Finding the biaxial strain in the (001) plane that gives Mg3Cd4Te6Se (Cm) a set volume per atom

Question: at which biaxial strain in the (001) plane does the volume per atom of Mg3Cd4Te6Se (Cm) reach 33.9 Å³, within 0.1 Å³? Answered with PET-OMat-S calculations in UPET 0.3.1. The available settings are -2, -1, 0, +1 and +2 %, and no runs can be made at other values.

At 0 % the calculation gives 34.5 Å³. The last result is too high, and stretching a crystal usually gives it more volume. The next run therefore uses −1 % and gives 34.2 Å³.

Drawing a straight line through the last two results gives about −2.0 %. −2 % is the nearest setting and yields 33.9 Å³. This is within the tolerance, so the search ends.

The runs described so far, in the order they were made:

```
strain (%)	volume per atom (Å³)
0	34.5
-1	34.2
-2	33.9
```